For AlGaO3 (R3m), we seek the biaxial strain in the (0001) plane at which the volume per atom comes to 9.988 Å³ within 0.030 Å³, using PBEsol calculations in VASP. Calculations are available only at -2, -1, 0, +1 and +2 %, so the answer must be chosen from these settings.

The search begins at +1 % with a value of 9.838 Å³. It is known that stretching a crystal usually gives it more volume. The present value is too low, so the search moves to +2 % and obtains 9.973 Å³. The target of 9.988 Å³ is thereby reached within the tolerance, after two runs in total.